Problem: find the biaxial strain in the (0001) plane at which the strain normal to the plane of CrMoCN (P3m1) reaches −0.93 % within 0.10 %. The strain normal to the plane is calculated with r2SCAN+rVV10 in VASP. Runs can be performed at -2, -1, +1 and +2 %, and at no other setting.

At +1 % the calculation yields −0.48 %. Present result: too high. Relevant relation: a crystal that is stretched in a plane usually gets thinner across it. Next setting: +2 %. Result at +2 %: −0.94 %. The value at +2 %, −0.94 %, satisfies the target of −0.93 %. An interpolation between the runs puts the setting that gives exactly −0.93 % near +1.98 %.